Screening crystals that contain neodymium by density

We search 12 crystals that contain neodymium for one with a density of 6.5 g/cm³, within 0.2 g/cm³. Each candidate is calculated in turn with PBEsol in VASP.

We already know the mean atomic mass of all candidates. It is listed here.

```
candidate                  mean atomic mass (u)
NdPt5 (P6/mmm)                           186.61
Nd2O3 (P-3m1)                             67.30
NdCuO3 (cubic perovskite)                 51.16
NdAuPb (P6_3mc)                          182.80
NdGaO3 (R-3c)                             52.39
NdCrO3 (cubic perovskite)                 48.85
Nd2AlGaO6 (R-3)                           48.12
LaNdCuO4 (I4mm)                           58.67
Nd2FeCoO6 (P4/mmm)                        49.93
NdRh2Si2 (I4/mmm)                         81.25
Nd2MgCu2 (P4/mbm)                         87.98
NdAu2Si2 (I4/mmm)                        118.87
```

The choice is guided by a trend seen in earlier results for crystals that contain neodymium: a higher mean atomic mass mostly means a higher density.

The first candidate is NdAuPb, and its density comes out as 12.0 g/cm³. Too high, so we pick a lower mean atomic mass. For Nd2MgCu2, with 87.98 u, we get 6.6 g/cm³. This is the crystal we were after, which ends the search after two runs.